## Dependence of the Fermi velocity of TiN (rock salt) on the biaxial strain in the (110) plane

The question here is which biaxial strain in the (110) plane gives TiN (rock salt) a Fermi velocity of 7.198 ×10⁵ m/s, within 0.030 ×10⁵ m/s. It is answered by a series of LDA calculations in VASP 6.6.1. Calculations are available only at the settings -1.5, 0, +1.5 and +3 %.

A first calculation at 0 % gives a value of 7.418 ×10⁵ m/s.

The first result exceeds the target. To learn which way the value changes, a second run is made at +3 %, and it yields 6.975 ×10⁵ m/s.

From the last two runs, a linear estimate puts the target at roughly +1.5 %. At +1.5 %, the nearest setting available, the result is 7.189 ×10⁵ m/s.

The result falls within the tolerance, which ends the search after three runs.